Calculations with PBEsol in VASP 6.6.1, one candidate at a time, are to find which of 10 crystals that contain palladium has a density of 10.94 g/cm³ within 0.20 g/cm³. The mean atomic mass of each candidate is already known and is listed below.

| candidate | mean atomic mass (u) |
|---|---|
| Pd2RhIr (C2/m) | 127 |
| NiPdB (Pmn2_1) | 59 |
| TaPdSi (P-62m) | 105 |
| PdO (rock salt) | 61 |
| Be5Pd (F-43m) | 25 |
| Ba2PdWO6 (Fm-3m) | 66 |
| PdRh2O4 (spinel) | 54 |
| Mn2CdPdSb2 (R3m) | 95 |
| Fe2PdRu (P4/mmm) | 80 |
| Ni2PdPtSiGe3 (Pm) | 83 |

Since earlier results for crystals that contain palladium mostly pair a higher mean atomic mass with a higher density, the search is steered accordingly. First, Mn2CdPdSb2 is calculated, giving 7.40 g/cm³. This result is too low, so a crystal with a higher mean atomic mass is taken next: Pd2RhIr, with a mean atomic mass of 127 u. It gives 14.96 g/cm³. A linear estimate from the last two results places the target near a mean atomic mass of 110 u. The closest remaining candidate is TaPdSi (105 u), which gives 11.79 g/cm³. No untried candidate has a mean atomic mass between 95 u and 105 u, the interval indicated by the results and by the rule guiding the search. The search therefore stops, with the 11.79 g/cm³ of TaPdSi as the nearest result.